Which shear strain between [1-100] and [0001] gives NbN (WC type) a mean nearest-neighbour distance of 2.191 Å within 0.001 Å? Calculations with PBEsol in VASP 6.6.1 answer this. The accessible settings are limited to 0, +0.75, +1.5 and +2.25 %.

The first run, at 0 %, gives 2.215 Å. Too high a value from the first run, made at the outermost setting, leaves one side to search. Running +1.5 % next yields 2.199 Å.

A straight line through the last two runs reaches the target at about +2.25 %. The nearest available setting is +2.25 %, which gives 2.191 Å. With the result this close to 2.191 Å, within the tolerance, no further runs are needed. The search took three runs.

The runs, in the order in which they were made:

```
strain (%)  mean nearest-neighbour distance (Å)
0                                         2.215
1.5                                       2.199
2.25                                      2.191
```